A volume per atom of 25.67 Å³, within 0.60 Å³, is the target for a search among 15 crystals of three elements. The calculations use MACE-MPA-0 in MACE 0.3.16, one candidate after another. The mean atomic mass of the candidates, known in advance, is listed below.

| candidate | structure | mean atomic mass (u) |
|---|---|---|
| YTlGe | Cmcm | 121.97 |
| TiGe2O6 | I4/mmm | 32.12 |
| TbGaCd2 | Heusler | 113.37 |
| Mg5ZnO6 | Cmmm | 23.57 |
| ScGaN2 | P-6m2 | 35.67 |
| W3MoSi8 | Cmmm | 72.68 |
| WMo2N3 | P-3m1 | 69.63 |
| InAuSb2 | C2/m | 138.83 |
| Mn4CoP | P4/mcc | 51.61 |
| VMnAs2 | P-3m1 | 63.93 |
| ScGaP2 | P4/mmm | 44.16 |
| TiReB | Fmmm | 81.63 |
| Y3In2N5 | Immm | 56.64 |
| TaAsO | C2/m | 90.62 |
| CoNiC2 | P4/mmm | 35.41 |

The search is guided by a trend seen in earlier results for crystals of three elements: where the mean atomic mass is higher, the volume per atom is mostly larger as well.

The calculation for TaAsO comes first and yields 20.45 Å³.

The result is too low. A crystal with a higher mean atomic mass follows, YTlGe at 121.97 u, and gives 24.76 Å³.

A straight line through the two latest results gives about 128.59 u for the mean atomic mass. The nearest candidate left, InAuSb2 at 138.83 u, gives 26.05 Å³.

This crystal meets the target of 25.67 Å³ within the tolerance and is the one that was looked for.